The target is a maximum zone-centre phonon frequency without LO shift of 456.15 cm⁻¹, within 10.00 cm⁻¹, and the candidates are 14 crystals of space group Pa-3. Calculations with PET-MAD-S 1.6 in UPET are run for one candidate after another. Previous calculations have determined the volume per atom of each candidate. These values are collected in the table below.

| candidate | volume per atom (Å³) |
|---|---|
| HgO2 | 13.73 |
| WAs2 | 19.87 |
| AuSb2 | 25.70 |
| GeS2 | 18.01 |
| HfS2 | 20.56 |
| SnS2 | 21.22 |
| PdSb2 | 23.25 |
| PtBi2 | 25.82 |
| PtAs2 | 18.20 |
| ZnS2 | 17.47 |
| HgS2 | 22.51 |
| PdS2 | 17.38 |
| PdSe2 | 20.49 |
| PtSb2 | 23.06 |

Among crystals of space group Pa-3, a larger volume per atom has mostly gone with a lower maximum zone-centre phonon frequency without LO shift in earlier results. This trend guides the choice of candidates.

The first candidate is PtBi2, with a calculated maximum zone-centre phonon frequency without LO shift of 138.07 cm⁻¹.

To bring the value up, the next candidate should have a smaller volume per atom. The choice is WAs2, at 19.87 Å³, which gives 200.04 cm⁻¹.

Because the value is too low, the search turns to HgO2, which has a smaller volume per atom (13.73 Å³). The calculation gives 866.39 cm⁻¹.

By a straight line through the two latest results, the target lies near a volume per atom of 17.51 Å³. So next is ZnS2, at 17.47 Å³: 503.86 cm⁻¹.

The last two results, joined by a straight line, meet the target at a volume per atom of about 17.96 Å³. Of the remaining crystals, GeS2 (18.01 Å³) is closest. It gives 300.91 cm⁻¹.

At this point the workflow stops. The rule used to choose candidates, together with the results gathered, places the wanted volume per atom between 17.47 Å³ and 18.01 Å³. None of the candidates not yet computed has a value in that interval, so no further run is started. The nearest result was that of ZnS2, 503.86 cm⁻¹.